This entry records a search among 10 crystals of space group P-3m1 for one with a mean nearest-neighbour distance of 2.96 Å, within 0.02 Å. Candidates are calculated one after another with PW91, using SIESTA 5.4.2. The table below gives the known mean atomic mass of every candidate.

| candidate | mean atomic mass (u) |
|---|---|
| Cs4TaBiH12 | 52 |
| Fe2TeSe | 80 |
| RbAgCl2 | 66 |
| SiSn | 73 |
| Mg3P2 | 27 |
| In3Pt2 | 147 |
| LiAg5F6 | 55 |
| SrZn2As2 | 74 |
| Li2MnN2 | 19 |
| Cs3CdPb2F9 | 73 |

Earlier results for crystals of space group P-3m1 show that those with a higher mean atomic mass mostly have a larger mean nearest-neighbour distance, which guides the choice of candidate.

The search starts with Mg3P2, which gives 2.62 Å.

This is too low, so a crystal with a higher mean atomic mass is tried next: RbAgCl2, whose mean atomic mass is 66 u. It gives 2.96 Å.

This crystal is therefore the one that was looked for, and no further candidates need checking.